Finding the biaxial strain in the (001) plane that gives LaYAl2O6 (I-42m) a chosen density

This section asks what biaxial strain in the (001) plane brings the density of LaYAl2O6 (I-42m) to 6.08 g/cm³. A tolerance of 0.01 g/cm³ applies, and the calculations use PBEsol in VASP 6.6.1. No settings other than -0.8, 0, +0.8 and +1.6 % can be run.

The first setting tried is 0 %. It gives 6.02 g/cm³. The value so far is too low. It is known that stretching a crystal usually lowers its density. The next run therefore uses -0.8 %, which gives 6.08 g/cm³. This result is within the tolerance. No further run is needed.